Using CP2K at the PBE level, we searched for the biaxial strain in the (001) plane giving ScN (rock salt) a mean nearest-neighbour distance of 2.2406 Å, within 0.0030 Å. Calculations can only be run at the following settings: -2.25, -1.5, -0.75 and 0 %.

A first calculation at 0 % yields 2.2574 Å.

Stretching a crystal usually moves its atoms apart, as is well established. With the value too high, the search moves to −1.5 % and obtains 2.2235 Å.

Linearly, the target should lie near −0.74 %. The closest setting available is −0.75 %, and it gives 2.2405 Å.

At −0.75 % the result, 2.2405 Å, meets the target. The search needed three runs.

The runs described above are listed below in the order in which they were carried out.

| strain (%) | mean nearest-neighbour distance (Å) |
|---|---|
| 0 | 2.2574 |
| −1.5 | 2.2235 |
| −0.75 | 2.2405 |